Matching a target effective hole mass within crystals of space group I-42m

Which of 9 crystals of space group I-42m has an effective hole mass of 0.686 mₑ, within 0.050 mₑ? The effective hole mass is calculated for one candidate at a time with mBJ in VASP. All structures used here had previously been relaxed with PBEsol.

Earlier calculations provide the minimum direct gap for all candidates, shown in the table.

```
candidate   minimum direct gap (eV)
ScAl2GaO6                     3.828
K2GaInSe4                     3.080
ScAl2InO6                     3.493
GaInTl2Se4                    1.064
Cs2GaInSe4                    2.936
HfTiSn2O8                     3.882
SrZrAl2O6                     3.881
Cs2HgSnTe4                    1.455
Rb2GaInSe4                    3.048
```

Earlier results for crystals of space group I-42m show that those with a larger minimum direct gap mostly have a larger effective hole mass. This guides the choice of the next candidate.

The first candidate is ScAl2InO6, with an effective hole mass of 1.323 mₑ. Since the value is too high, the search turns to a smaller minimum direct gap, choosing Cs2GaInSe4 (2.936 eV). It gives 0.790 mₑ. That is too high, so a crystal with a smaller minimum direct gap comes next: Cs2HgSnTe4, whose minimum direct gap is 1.455 eV. It gives 0.661 mₑ. Since the value is within the tolerance, this crystal is the answer, and no further crystals need to be checked.